Target: a maximum zone-centre phonon frequency without LO shift of 345.64 cm⁻¹, within 30.00 cm⁻¹, among 12 crystals of two elements. Candidates are computed in turn with PBE in VASP.

Earlier calculations already provide the volumes per atom of the candidates, shown here:

| candidate | structure | volume per atom (Å³) |
|---|---|---|
| Zn3Au | Cu3Au type | 15.535 |
| SrCd | CsCl type | 33.749 |
| AlAg | CsCl type | 16.949 |
| MgH2 | Pbcn | 10.012 |
| MnSi | CsCl type | 10.930 |
| Al2Sn | antifluorite | 25.070 |
| CoRu | CsCl type | 12.493 |
| BaS2 | C2/c | 29.914 |
| Ta2S5 | Cmmm | 24.728 |
| Si3N4 | I-43d | 9.755 |
| HfB | rock salt | 14.132 |
| AuW | CsCl type | 16.868 |

For crystals of two elements, earlier results suggest that the maximum zone-centre phonon frequency without LO shift is mostly lower where the volume per atom is larger, so the choice follows the volume per atom. Zn3Au comes first. Its maximum zone-centre phonon frequency without LO shift is 165.62 cm⁻¹. Since the result falls short of the target, the next candidate is chosen with a smaller volume per atom. This is CoRu, with a volume per atom of 12.493 Å³, and its calculation yields 207.02 cm⁻¹. The result is too low. Next comes Si3N4, whose volume per atom is smaller (9.755 Å³). It gives 906.40 cm⁻¹. The linear estimate from the last two results is a volume per atom of about 11.950 Å³. The closest remaining candidate is MnSi, at 10.930 Å³: 340.40 cm⁻¹. This crystal fits the target, so the search stops here.